# Selection of a crystal with a given maximum zone-centre phonon frequency without LO shift from crystals of space group Pmm2

Among 9 crystals of space group Pmm2, one with a maximum zone-centre phonon frequency without LO shift of 349.4 cm⁻¹ ± 20.0 cm⁻¹ is to be found. PET-MAD-S 1.6 calculations in UPET 0.3.1 are made for one candidate at a time.

The candidates are listed with their known mean atomic mass.

```
candidate,mean atomic mass (u)
Zr3HfSi4,71
Ca2Li2SbAs,48
GaSbAsP,74
Hg3SbP,151
Si3GeC4,26
GaBAsP,47
ZnCuAgPt,108
YAl3Sb4,82
CsInTeSe,114
```

The candidates were chosen with the help of a trend seen in earlier results for crystals of space group Pmm2: where the mean atomic mass is higher, the maximum zone-centre phonon frequency without LO shift is mostly lower. The search is started with CsInTeSe. Its maximum zone-centre phonon frequency without LO shift is found to be 202.5 cm⁻¹. The result is below the target. YAl3Sb4, whose mean atomic mass is lower (82 u), is calculated next, and 350.7 cm⁻¹ is obtained. The target of 349.4 cm⁻¹ is met within the tolerance, so this crystal is the one that was looked for.